We search for the thickness of a hydrogen-capped film with (001) faces that brings the minimum direct gap of Ge (P4_32_12) to 2.863 eV ± 0.070 eV, using PBE in SIESTA 5.4.2. Only 3.6, 5.3, 7.1 and 8.9 Å can be used as settings for the runs.

The first run, at 5.3 Å, gives 2.045 eV. The result falls short of the target. A run at 8.9 Å shows which way to move, giving 1.417 eV. The step went the wrong way, so we try the other side, at 3.6 Å, and obtain 2.867 eV. With 2.867 eV at 3.6 Å, the target of 2.863 eV is reached in three runs.